We run CP2K with PBE on Ge2SnTe3 (P4/mmm) and change the pressure until the lattice parameter c lands on 18.0508 Å, within 0.0400 Å. We can only run calculations at 0, 2, 4, 6 and 8 GPa, so those are the settings we have to work with.

The first run, at 8 GPa, gives 17.7187 Å. Right now we are too low. Here the physics helps: pressure usually shortens the lattice parameters. That points us to 4 GPa, which gives 18.0634 Å.

Close enough: the result sits within the tolerance, so the search ends here. We can interpolate between the runs to find where exactly 18.0508 Å falls: at about 4.15 GPa.